Calculations with PBEsol in VASP 6.6.1 are used to find the biaxial strain in the (001) plane at which the band gap of TeO2 (P4_12_12) is 2.737 eV, within 0.007 eV. Calculations can be carried out only at 0, +1, +2 and +3 %.

A first calculation at 0 % gives 2.812 eV. The search began at an extreme of the available settings. The value obtained there was too high, which leaves only settings on one side. Of these, +1 % is taken next and gives 2.780 eV. The straight line through the two most recent results meets the target at roughly +2.3 %. At +2 %, the nearest setting that can be used, the calculation gives 2.736 eV. This value meets the target of 2.737 eV within the tolerance, and no further run is needed.